The question here is at which pressure the volume per atom of Ce3ZrO8 (C2/m) reaches 12.68 Å³, within 0.05 Å³. We answer it with SevenNet-l3i5 calculations in SevenNet. For this question the available settings are 0, 5, 10 and 20 GPa. Intermediate values cannot be run.

The search begins at 0 GPa, with a result of 13.02 Å³.

The result so far is too high, and pressure lowers the volume per atom. On that basis the search continues with 10 GPa, which returns 12.42 Å³.

A straight line through the last two runs reaches the target at about 5.7 GPa. The nearest available setting is 5 GPa, which gives 12.70 Å³.

The search stops at 5 GPa, where the result of 12.70 Å³ meets the target. It took three runs in all.